Among 12 crystals of 5 elements, the search looks for one whose mean nearest-neighbour distance comes to 2.46 Å, give or take 0.02 Å, calculating candidates one by one with PBE+D3(BJ) in SIESTA. The following table gives the known mean atomic mass for every candidate.

| candidate | structure | mean atomic mass (u) |
|---|---|---|
| Zn6AlGa2BN8 | P1 | 37.87 |
| K3Ba2NaSn2O8 | P1 | 48.77 |
| MgZnAl3GaO8 | R3m | 26.31 |
| Zn3Hg3Te2Se3S | P31m | 110.17 |
| BaNaSrClO6 | F-43m | 37.94 |
| KBaNaSnO4 | P-1 | 47.77 |
| MgZnCdS2O | Cmc2_1 | 47.04 |
| Mg2Zn2Cd2SO5 | Cm | 43.02 |
| MgZnCd2S2O2 | Amm2 | 51.33 |
| Mg2Zn3SnSe3S3 | P31m | 58.05 |
| Al2GaInSb2As2 | Pmm2 | 78.98 |
| MgZn3Sn2Se3S3 | P31m | 65.91 |

For crystals of 5 elements, previous calculations show that those with a higher mean atomic mass usually also have a larger mean nearest-neighbour distance, and the search makes use of this trend.

1. The first candidate is KBaNaSnO4, and its mean nearest-neighbour distance comes out at 2.28 Å.
2. Since the value is below the target, the search moves to a crystal with a higher mean atomic mass, namely MgZn3Sn2Se3S3 (65.91 u), which gives 2.47 Å.

This result is close enough to the target of 2.46 Å, which makes this crystal the one sought.